Among 12 crystals of space group P3m1, a crystal with a minimum optical phonon frequency of 15 cm⁻¹, within 3 cm⁻¹, was sought. Candidates were calculated one after another with r2SCAN in the unnamed plane-wave code. The volume per atom of each candidate was already known from earlier calculations and is listed below.

| candidate | volume per atom (Å³) |
|---|---|
| Mg2Cd2TeSe3 | 29.279 |
| AlIn3Sb4 | 33.696 |
| TiTaMoP3 | 15.177 |
| In3AsPN | 22.995 |
| TaWGe | 17.290 |
| Hg3Te2S | 32.250 |
| Zn6Te3Se2S | 25.089 |
| Al3SbAsP | 24.119 |
| CuPd2Sb | 16.970 |
| AgPt2Ru | 15.325 |
| TaWSi | 16.552 |
| AlGaBiP | 25.655 |

For crystals of space group P3m1, a larger volume per atom had mostly coincided with a lower minimum optical phonon frequency in earlier results, so candidates were selected with this in mind.

The search began with CuPd2Sb, which gave 66 cm⁻¹. Since the result was too high, the next candidate was chosen with a larger volume per atom. This was Zn6Te3Se2S (25.089 Å³), which gave 29 cm⁻¹. A straight line through the last two results placed the target at a volume per atom of about 28.161 Å³. Of the remaining candidates, Mg2Cd2TeSe3 came nearest, with 29.279 Å³, and gave 29 cm⁻¹. The result was too high. A candidate with a larger volume per atom was therefore chosen, Hg3Te2S at 32.250 Å³, and it gave 15 cm⁻¹. The search therefore ended with this crystal, which came within the tolerance of the target.